Using PBEsol in VASP, we will search for the biaxial strain in the (0001) plane at which the volume per atom of CoNiCu2 (P3m1) comes to 10.48 Å³, allowing a deviation of 0.02 Å³. In this tutorial, the only settings we can run are -2.4, -1.6, -0.8 and 0 %.

To begin, a run at 0 % yields 10.83 Å³.

So far the value is too high. Since stretching a crystal usually gives it more volume, the next setting should lie on the side this points to, so we try -0.8 %. It gives 10.71 Å³.

Using a straight line through the two latest results, the estimate is about -2.33 %. The closest setting we can use is -2.4 %, and it yields 10.47 Å³.

Since this lies within the tolerance, no further runs are needed.